The task here is to find the biaxial strain in the (100) plane at which SiGeO4 (Cmmm) has a minimum direct gap of 4.7 eV, allowing 0.1 eV either way. The calculations use HSE06@PBE in GPAW 26.7.0. Before these calculations, I relaxed the crystal structures with PBEsol. The settings at which I am able to carry out runs are -2, -1, 0, +1 and +2 %.

At -1 % the calculation gives 5.3 eV. That is too high, and a single run does not tell me which way to go, so I make a second run at 0 %. It gives 5.0 eV. A straight line through the last two runs reaches the target at about +1.0 %. The nearest setting available is +1 %, which gives 4.7 eV. That meets the tolerance, and the search is complete.